How the biaxial strain in the (100) plane controls the minimum direct gap of KMgAs (P4/nmm)

Calculations with PBE in VASP are used to find a biaxial strain in the (100) plane for KMgAs (P4/nmm). At that setting, the minimum direct gap should equal 0.99 eV within 0.02 eV. The choice of setting is limited. A run can be made at -3, -1.5, 0, +1.5 and +3 % only.

The search starts at 0 %, which gives 1.15 eV. The value is too high, but one run gives no direction. A further run at +3 % is needed. It yields 0.85 eV. A straight line through the last two runs reaches the target at about +1.6 %. The nearest available setting is +1.5 %. It gives 1.00 eV. That value falls within the tolerance, and the search stops here.